Task: among 12 crystals that contain vanadium, locate one whose mean nearest-neighbour distance lies within 0.0300 Å of 1.9560 Å. Each candidate gets its own PET-OMat-S calculation in UPET 0.3.1. The mean atomic mass is already known for every candidate:

| candidate | mean atomic mass (u) |
|---|---|
| Zr5VC4 (P-3m1) | 55.51 |
| Sr2VCrO6 (Fm-3m) | 37.42 |
| VCo2Ni2Mo (C2) | 63.69 |
| Ba2VAsO6 (P4/mmm) | 49.65 |
| TiVSi4 (F222) | 35.19 |
| VCo2SiGe (Cmcm) | 53.90 |
| VMo3 (Cmmm) | 84.70 |
| VWCl2F6 (Fm-3m) | 41.97 |
| MgVPO6 (Cm) | 22.47 |
| Ti2VGeO8 (Cmm2) | 28.94 |
| V2CN (P4/mmm) | 31.98 |
| SrVSb2 (I4/mmm) | 95.52 |

Within crystals that contain vanadium, earlier results show that a higher mean atomic mass mostly means a larger mean nearest-neighbour distance. The search relies on this rule for these crystals only.

We start with Ba2VAsO6 and get 2.1548 Å. Above target, so a lower mean atomic mass is next: Sr2VCrO6 (37.42 u) gives 2.0814 Å. Since the value is too high, we try Ti2VGeO8, which has a lower mean atomic mass (28.94 u). Result: 1.9365 Å. That matches 1.9560 Å, and the search ends with this crystal after three runs.